The question is which of 14 crystals that contain hafnium has a Young's modulus of 449.7 GPa, within 10.0 GPa. The Young's modulus is calculated for one candidate at a time with PET-MAD-S 1.6 in UPET.

The table below lists the volume per atom of each candidate, as known from earlier calculations.

```
candidate         volume per atom (Å³)
HfNbMo2N4 (P2/m)                 10.68
ZrHfB4 (Immm)                    10.03
Hf2TaC3 (I4/mmm)                 11.95
Y2Hf3PC4 (R3m)                   14.99
HfTaSi (Pnma)                    17.42
ZrHf2N2 (P2/m)                   14.11
HfZnN2 (R-3m)                    10.99
ZrHfN2F2 (P-4m2)                 11.42
HfTiW2O8 (Pmmm)                  11.35
ZrHfCN (P4/mmm)                  12.35
HfTiGe2 (P2_1/m)                 17.16
HfSi2C3 (P3m1)                   12.16
HfW2SnSe8 (C2/m)                 24.61
BaHfBiP (R3m)                    28.72
```

In crystals that contain hafnium, the volume per atom and Young's modulus have tended to move in opposite directions in earlier results: a larger volume per atom mostly means a lower Young's modulus. That guides the search. I started with ZrHf2N2, whose Young's modulus comes out as 254.3 GPa. That falls short, so the next candidate is ZrHfB4, with a smaller volume per atom of 10.03 Å³. Its result is 449.1 GPa. This crystal matches the target within tolerance, which ends the search.